Using VASP with PBEsol, 8 crystals that contain arsenic are screened one at a time for a minimum direct gap of 3.8 eV, within 0.1 eV. Known values of the formation energy, from earlier calculations, are as follows.

```json
[
  {"candidate": "B2SbAs", "structure": "P3m1", "formation energy (eV/atom)": 0.2480},
  {"candidate": "Ga2InAsP2", "structure": "I-4m2", "formation energy (eV/atom)": -0.2892},
  {"candidate": "Ba2LaAsO6", "structure": "Fm-3m", "formation energy (eV/atom)": -2.6435},
  {"candidate": "Al6SbAs3P2", "structure": "P31m", "formation energy (eV/atom)": -0.4110},
  {"candidate": "Al4Ga2As5P", "structure": "P3m1", "formation energy (eV/atom)": -0.4028},
  {"candidate": "La2AsN", "structure": "P3m1", "formation energy (eV/atom)": -1.0294},
  {"candidate": "Al3BAs2P2", "structure": "P3m1", "formation energy (eV/atom)": -0.2677},
  {"candidate": "Ga4In2AsP5", "structure": "Cm", "formation energy (eV/atom)": -0.2835}
]
```

Within crystals that contain arsenic, the formation energy and the minimum direct gap have tended to move in opposite directions: those with a higher formation energy mostly have a smaller minimum direct gap. This informs the choice.

1. Run 1: B2SbAs, with 1.0 eV.
2. With the result too low, the search moves to Ba2LaAsO6, whose formation energy is -2.6435 eV/atom, a lower value. It yields 3.8 eV.

This is the crystal the search was looking for, so it ends here.